**The share of As replaced by Bi needed for a target bulk modulus in LiMgAs (half-Heusler)**

The question for this entry: at which share of As replaced by Bi does the bulk modulus of LiMgAs (half-Heusler) reach 33.7 GPa, within 0.8 GPa? We answer it with PBEsol calculations in VASP 6.6.1. Runs are possible only at 0, 25, 50, 75 and 100 %.

The first run, at 75 %, gives 37.2 GPa. We are above the target and do not yet know which way to move. So the next run is at 50 %, which gives 40.6 GPa. The last step went the wrong way, so we go to the other side, to 100 %. It gives 34.0 GPa. That is within the tolerance, so the search ends here.

All runs from the steps above are gathered here in order of execution.

```
share replaced (%),bulk modulus (GPa)
75,37.2
50,40.6
100,34.0
```